At which thickness of a film with (100) faces does the electron affinity of Nb2S5 (C2) reach 5.621 eV, within 0.004 eV? This section answers the question with PBE calculations in the unnamed code. Calculations are available only at 7.8, 11.7, 15.6 and 19.5 Å.

The first run, at 7.8 Å, gives 5.323 eV.

A value that is too low at the extreme setting of the range leaves only one direction open. The search continued with 11.7 Å and obtained 5.592 eV.

Moving further in the same direction, to 15.6 Å, gives 5.622 eV.

This satisfies the tolerance around the target 5.621 eV, and the search concludes after three runs.